The question here is what biaxial strain in its plane brings the film height of HfTeSe (single layer) to 3.216 Å, to within 0.020 Å. Calculations with PBE in VASP answer it. Calculations were possible at 0, +1.2, +2.4 and +4.8 %, and at no other settings.

The first calculation, at 0 %, gives 3.350 Å. First run: an extreme setting, and the value is too high. There is nothing further out in that direction, so the search moves the other way. +1.2 % gives 3.298 Å. The last two runs, joined by a straight line, hit the target at roughly +3.1 %. +2.4 % is the nearest setting I can use, and it gives 3.255 Å. That moved toward the target but fell short. The next run, at +4.8 %, gives 3.170 Å. Neither +2.4 % nor +4.8 % gets within the tolerance, although the target of 3.216 Å lies between their results and the two settings are neighbours. Closest result: 3.255 Å, from +2.4 %. By linear interpolation the target corresponds to about +3.5 %.